The task is to find the strain along [11-20] under uniaxial stress at which SiSn3O8 (R-3) has a volume per atom of 10.32 Å³, within 0.01 Å³. The calculations are carried out with rigid-ion Morse in LAMMPS 22 Jul 2025. The runs are restricted to 0, +1, +2 and +3 %, and no other settings can be used.

A first run at 0 % yields 10.28 Å³.

The value so far is too low. Since stretching a crystal usually gives it more volume, the next setting should be +1 %, which gives 10.32 Å³.

This is within the tolerance, so the search stops here.